**MgHgPb3Te5 (R3m): adjusting the pressure to reach a given lattice parameter c**

Our question concerns MgHgPb3Te5 (R3m): what pressure brings its lattice parameter c to 53.6560 Å, give or take 0.1000 Å? To find out, we run revPBE calculations in SIESTA 5.4.2. Keep in mind that runs are available only at 0, 2, 4 and 6 GPa, so the answer has to be one of these values.

At 2 GPa, where we start, the calculation gives 55.0772 Å.

Since the value is too high and pressure usually shortens the lattice parameters, there is no need to test settings on the other side. The next run, at 4 GPa, produces 54.3683 Å.

A straight line through the last two runs reaches the target at about 6.0 GPa. The nearest available setting is 6 GPa, and it gives 53.6641 Å.

That is close enough to the target of 53.6560 Å, and the search stops after three runs.